The refractive index of 8 crystals that contain caesium is calculated one candidate at a time, with PBE+D3(BJ) in VASP, until one reaches 1.681 within 0.010. For each candidate, the band gap from earlier calculations is:

| candidate | structure | band gap (eV) |
|---|---|---|
| CsCl | rock salt | 4.95 |
| CsH | CsCl type | 2.69 |
| CsNaS | P4/nmm | 2.65 |
| CsCl | CsCl type | 5.23 |
| CsI | CsCl type | 3.88 |
| CsF | CsCl type | 6.09 |
| Cs2CaH2Cl2 | P4/mmm | 3.73 |
| CsBr | CsCl type | 4.46 |

For crystals that contain caesium, earlier results link a larger band gap to a lower refractive index in most cases. The choice follows this rule.

First candidate: CsF. Its refractive index comes out as 1.613. The value falls short of the target, so the next candidate has a smaller band gap. CsCl (CsCl type), at 5.23 eV, gives 1.682. This is within the tolerance, and the search stops at this crystal after two runs.